The question is at which share of Te replaced by Se the lattice parameter b of GaTe (single layer) reaches 22.477 Å, within 0.070 Å. Calculations with PBE in VASP answer it. The only settings that can be computed are 0, 33.3, 66.7, 83.3 and 100 %.

At 33.3 %, the first run gives 23.477 Å. The first value lies above the target. One run cannot tell which way to move. A second run at 0 % gives 23.933 Å.

The value moved away from the target. We therefore try 83.3 %, in the opposite direction. This gives 22.767 Å. The last step moved toward the target but fell short. So the next setting is 100 %, further along. The result is 22.501 Å. The target of 22.477 Å is met at 100 %, with 22.501 Å.